Tuning the lattice parameter c of AgInTe2 (I-42d) through the pressure

Target: a lattice parameter c of 12.6323 Å for AgInTe2 (I-42d), within 0.0090 Å. The pressure is varied in HSE06 runs with the unnamed plane-wave code. Settings are limited to 0, 0.5, 1, 1.5 and 2 GPa.

At 0 GPa, the first run gives 12.8248 Å. Pressure usually shortens the lattice parameters. With the current value too high, the next setting is 1 GPa, which yields 12.7262 Å. A straight line through the two latest runs hits the target at about 1.95 GPa. At 2 GPa, the nearest available setting, the result is 12.6365 Å. This meets the target of 12.6323 Å within tolerance, and no further runs are needed.